## Setting the band gap of CdS (wurtzite) by adjusting the biaxial strain in the (11-20) plane

Using GPAW 26.7.0 at the PBEsol+D3(BJ)+SOC level, I search for the biaxial strain in the (11-20) plane that brings the band gap of CdS (wurtzite) to 0.888 eV, with a tolerance of 0.005 eV. Before these calculations, I relaxed the crystal structures with a different method, r2SCAN. I could only run calculations at 0, +0.5, +1 and +1.5 %, so the answer is restricted to these settings.

I start at +0.5 % and obtain 0.964 eV. The value so far exceeds the target. To find the right direction, I make a second run at +1 % and find 0.927 eV. Following a straight line through the last two runs, the target should lie near +1.53 %. The nearest available setting, +1.5 %, gives 0.887 eV. This is close enough to 0.888 eV to meet the tolerance, and I stopped there.

The table below lists all runs described above, in the order in which I performed them.

| strain (%) | band gap (eV) |
|---|---|
| 0.5 | 0.964 |
| 1 | 0.927 |
| 1.5 | 0.887 |